The thickness of a hydrogen-capped film with (001) faces at which the electron affinity of Si (diamond) reaches 3.89 eV, within 0.03 eV, is sought. It is determined by calculations with PBEsol in VASP. Calculations are available only at the settings 5.4, 8.2, 10.9 and 13.6 Å.

The search is begun at 13.6 Å, where 3.99 eV is found. At the outermost setting used in the first run, the value came out too high, which leaves only the settings on one side. Of these, 8.2 Å is taken next and gives 3.75 eV. As the target is enclosed by the runs at 8.2 Å and 13.6 Å, the intermediate setting 10.9 Å is chosen. It gives 3.91 eV. With 3.91 eV at 10.9 Å, the result lies within the tolerance, and the search ends after three runs.